Setting the density of GeSiC2 (P-6m2) through control of pressure

Calculations with PBE+D3(BJ) in GPAW serve to establish the pressure at which GeSiC2 (P-6m2) attains a density of 3.793 g/cm³, within 0.030 g/cm³. The available runs are restricted to the settings 0, 2, 4 and 8 GPa.

The search starts at 0 GPa, where the result is 3.471 g/cm³. The last value was too low. Because pressure raises the density, the search continued at 4 GPa, where the value is 3.783 g/cm³. The target of 3.793 g/cm³ is reached at 4 GPa, where the result is 3.783 g/cm³, after two runs.